**Which of the films with (010) faces comes closest to the wanted electron affinity**

This search runs through 8 films with (010) faces to find an electron affinity of 3.81 eV, allowing 0.03 eV. Calculations with HSE06@PBE in GPAW are done for one crystal at a time. The crystal structures were relaxed beforehand with PBEsol. The table lists the band gap of each candidate, taken from earlier calculations.

| candidate | crystal structure | film | band gap (eV) |
|---|---|---|---|
| Al3AsP2(010) | Imm2 | 11.7 Å | 1.73 |
| Si3Ge2Sn(010) | Imm2 | 6.0 Å, H-capped | 1.75 |
| SnS(010) | Pnma | 8.0 Å | 1.67 |
| Hf2In2O7(010) | C2/m | 9.0 Å | 4.40 |
| Al4GaAs5(010) | Imm2 | 10.1 Å | 1.37 |
| Al5As2P3(010) | Imm2 | 9.8 Å | 1.62 |
| Ga5As3P2(010) | Cm | 7.9 Å | 1.69 |
| Al3Ga2As3P2(010) | Cm | 4.0 Å | 2.62 |

The choice is guided by earlier results for films with (010) faces. In these, a larger band gap mostly accompanies a smaller electron affinity. Starting with Al5As2P3(010), the result is 4.43 eV. The result exceeds the target. The next candidate should have a larger band gap, and Al3Ga2As3P2(010), at 2.62 eV, is chosen. It yields 3.43 eV. This is too low, so a crystal with a smaller band gap is next: Si3Ge2Sn(010), with 1.75 eV. It gives 3.13 eV. The result for Si3Ge2Sn(010) moved away from the target, against the rule of thumb. The band gap is evidently not all that counts. The search continues. Since the value is too low, the search moves to a smaller band gap. SnS(010), with 1.67 eV, gives 3.82 eV. This crystal fulfils the condition. The search ends after four runs.